We look for a crystal with a gap between filled and empty levels of 0.608 eV within 0.020 eV among 10 point defects in crystals that contain silicon. Each candidate gets its own PBEsol calculation in the unnamed plane-wave code.

For each candidate, the table gives the distance to the site's neighbours known from earlier calculations.

```
candidate	crystal structure	defect	mean distance to neighbours (Å)
Ca3SiO	Imma	P-doped, cell of 40 atoms	3.31
Mg2SiO4	P-3m1	Bi-doped, cell of 42 atoms	2.10
MgCu2SiSe4	Pmn2_1	Sb-doped, cell of 32 atoms	2.57
ZnSiN2	I-42d	Mg-doped, cell of 40 atoms	2.05
SiN2	Pa-3	Co-doped, cell of 48 atoms	1.91
Si6Ge3Sn2C	P1	As-doped, cell of 48 atoms	2.50
SiGe2Sn	P-4m2	P-doped, cell of 32 atoms	2.48
Si3GeO8	Cmmm	F-doped, cell of 48 atoms	1.97
SnSiO4	I-4	5% F	1.63
SiGe5N8	Pm	C-doped, cell of 28 atoms	1.89
```

For point defects in crystals that contain silicon, earlier results link a larger distance to the site's neighbours mostly to a smaller gap between filled and empty levels. We pick candidates with this in mind.

P-doped SiGe2Sn comes first. Its gap between filled and empty levels is 0.000 eV. Too low, so we turn to a smaller distance to the site's neighbours and pick Bi-doped Mg2SiO4 (2.10 Å). The result is 0.319 eV. Fitting a straight line to the last two results places the target at a distance to the site's neighbours of about 1.76 Å. C-doped SiGe5N8, at 1.89 Å, is the closest of those left, and its result is 0.284 eV. C-doped SiGe5N8 goes against the rule of thumb and moves away from the target. The distance to the site's neighbours alone does not decide, and we go on. We need a smaller distance to the site's neighbours and take SnSiO4 with 5% F, with 1.63 Å. It returns 0.604 eV. The result satisfies the target 0.608 eV, so the search ends here. It takes four runs.